Finding the biaxial strain in the (001) plane that gives GaP (zinc blende) a set volume per atom

We calculate the volume per atom of GaP (zinc blende) with PBEsol in Quantum ESPRESSO 7.5 at several values of the biaxial strain in the (001) plane until it equals 19.78 Å³ within 0.03 Å³. Only the settings -1.5, -0.75, 0, +0.75 and +1.5 % are available for runs.

A first run at 0 % yields 20.11 Å³.

So far the value is too high, and stretching a crystal usually gives it more volume. This points to -1.5 %, giving 19.77 Å³. This is within the tolerance of the target, so the search ends.